**Finding a crystal with a chosen surface energy among films with (10-10) faces**

Among 9 films with (10-10) faces, I want one whose surface energy is 0.5 J/m², within 0.1 J/m². I run SevenNet-0 in SevenNet, one candidate after another. Each candidate's mean nearest-neighbour distance, taken from earlier calculations, is shown below.

| candidate | crystal structure | film | mean nearest-neighbour distance (Å) |
|---|---|---|---|
| TaW2N3(10-10) | P-62c | 13.0 Å | 2.13 |
| AlInO3(10-10) | P6_3/mmc | 8.5 Å | 1.92 |
| Pd2Si(10-10) | P-62m | 16.8 Å | 2.44 |
| Sc2GaN3(10-10) | P-3m1 | 5.4 Å | 1.96 |
| NiPd(10-10) | P-3m1 | 7.0 Å | 2.46 |
| ScGaN2(10-10) | R-3m | 4.5 Å | 1.95 |
| Ta2NbC3(10-10) | P-3m1 | 8.2 Å | 2.11 |
| NaSrP(10-10) | P-62m | 13.3 Å | 2.93 |
| TiSe(10-10) | NiAs type | 8.7 Å | 2.52 |

For films with (10-10) faces, I know from earlier results that the surface energy is mostly lower when the mean nearest-neighbour distance is larger. I pick candidates accordingly. I begin with Pd2Si(10-10) and get a surface energy of 1.0 J/m². That is above the target. Next is TiSe(10-10), with a larger mean nearest-neighbour distance of 2.52 Å. Result: 0.5 J/m². That is the crystal sought. I needed two runs to find it.